At which share of Al replaced by Ga does the density of AlAs (rock salt) reach 6.397 g/cm³, within 0.090 g/cm³? I ran PBEsol calculations in GPAW to find out. The runs are limited to the following settings: 0, 25, 50, 75 and 100 %.

Starting at 50 % gives 5.536 g/cm³. That's too low, and one run doesn't show which way to go, so the next is at 75 %. It gives 5.965 g/cm³. Right direction, not far enough yet. Going on to 100 % gives 6.392 g/cm³. That meets the target of 6.397 g/cm³ within the tolerance. The search is finished.